For ScAl2GaN4 (Cm), we search for the pressure that gives a lattice parameter c of 5.5764 Å within 0.0040 Å. The calculations use PBEsol in CP2K. Calculations are possible at 0, 2.5, 5, 7.5 and 10 GPa and at no intermediate or further settings.

We start at 0 GPa and obtain 5.6022 Å. So far the result is too high, and pressure usually shortens the lattice parameters. The search therefore continues with 5 GPa and obtains 5.5560 Å. A linear estimate from the last two runs places the target near 2.8 GPa. We run at 2.5 GPa, the closest setting available, and obtain 5.5782 Å. The result meets the target within the tolerance, and the search stops after three runs.